We have 16 crystals of space group I-4m2 and want the one whose volume per atom is 10.7 Å³, within 0.7 Å³. Each candidate gets its own PBE calculation in VASP, one after another. We already know the mean atomic mass of all the candidates:

| candidate | mean atomic mass (u) |
|---|---|
| SrZnPdGe2 | 81 |
| HfTiSi2O8 | 34 |
| TaCrO4 | 49 |
| HfVO4 | 49 |
| YSc2GaN4 | 38 |
| In5As4P | 90 |
| ZrNiMoSi2 | 60 |
| ZnHg2Te2Se | 133 |
| LaTaGe2O8 | 49 |
| Hf4CN2 | 108 |
| SmGa3Au | 111 |
| In5SbAs2P2 | 91 |
| Be4CdSe5 | 54 |
| HfSi2PbO8 | 47 |
| Sn4TeSeS2 | 93 |
| CsKINO8 | 37 |

For crystals of space group I-4m2, earlier results show that the mean atomic mass and the volume per atom mostly rise together, with a higher mean atomic mass going along with a larger volume per atom, and that guides the search.

Our first pick is HfSi2PbO8. It comes out at 11.5 Å³.

We're above the target, so we pick YSc2GaN4, whose mean atomic mass of 38 u is lower. That gives 12.1 Å³.

That went the wrong way: YSc2GaN4 takes us further from the target, which shows the mean atomic mass alone doesn't decide it. We keep going. We're above the target, so we pick HfTiSi2O8, whose mean atomic mass of 34 u is lower. That gives 10.5 Å³.

So the search stops here, since this crystal is the one we were after, found after three runs.